The Young's modulus of crystals that contain sulfur and the search for a target value

The question was which of 8 crystals that contain sulfur would reach a Young's modulus of 42 GPa, to within 2 GPa. To answer it, the Young's modulus was calculated for one candidate after another with SevenNet-l3i5, using SevenNet.

From earlier calculations, the formation energy of every candidate was already known. These values are listed below.

```
candidate  structure  formation energy (eV/atom)
Zn7Se5S2         R3m                     -0.7375
Sn2Se3S         R-3m                     -0.3401
CaYAsS        P4/mmm                     -1.8057
Mn4SeS3         P3m1                     -0.4914
ZnIn2S4          I-4                     -0.6381
Ti2FeS4       spinel                     -1.0602
LaSc2S3         Immm                     -1.9459
La2TeSO2        Aem2                     -2.5522
```

For crystals that contain sulfur, earlier results had shown that a higher formation energy mostly went with a lower Young's modulus. The next candidate was chosen with this in mind.

First, Sn2Se3S was calculated, giving a Young's modulus of 37 GPa.

Because the result was too low, the search turned to a lower formation energy. Mn4SeS3, with a formation energy of -0.4914 eV/atom, gave 38 GPa.

A linear estimate based on the last two results gave a formation energy of about -1.0966 eV/atom. The closest remaining candidate, Ti2FeS4 at -1.0602 eV/atom, gave 40 GPa.

This identified the crystal that had been sought, so no more candidates were checked.